**Finding the pressure that gives TiH2 (fluorite) a chosen volume per atom**

At which pressure does the volume per atom of TiH2 (fluorite) come to 6.733 Å³, within 0.010 Å³? We determine this with PBEsol in VASP 6.6.1. The available settings are 0, 1.5, 3, 4.5 and 6 GPa, and no others.

A first calculation at 0 GPa gives 6.983 Å³. The value so far is too high. Since pressure lowers the volume per atom, the next run moves to 3 GPa, which gives 6.851 Å³. A straight line through the two latest results crosses the target near 5.7 GPa. We therefore calculate at 6 GPa, the nearest setting, and get 6.730 Å³. The result meets the target within the tolerance, and the search stops after three runs.